For Be (hcp), we seek the pressure that brings the lattice parameter a to 2.245 Å, allowing a deviation of 0.003 Å. The values come from unnamed-code calculations with r2SCAN. Calculations are available at 0, 2.5, 5 and 10 GPa and at no other settings.

We begin at 0 GPa, where the calculation yields 2.259 Å. It is known that pressure usually shortens the lattice parameters. Given a value that is too high, the search turns to 2.5 GPa, where the result is 2.244 Å. With 2.244 Å at 2.5 GPa, the target of 2.245 Å is reached within the tolerance. The search took two runs. Between the calculated points, interpolation gives about 2.33 GPa as the setting for exactly 2.245 Å.